At which pressure does Ag2CO3 (C2/m) have a band gap of 0.34 eV, to within 0.01 eV? Calculations with PBE in CP2K 2026.2 are used to answer this. All structures come from an earlier relaxation with r2SCAN. For now, the runs are limited to the settings 0, 2.5, 5 and 7.5 GPa.

A first run at 7.5 GPa comes out at 0.32 eV.

Too low at the extreme setting means the remaining settings are all on one side. The next run uses 5 GPa and returns 0.34 eV. The search is complete after two runs, since the value meets the tolerance.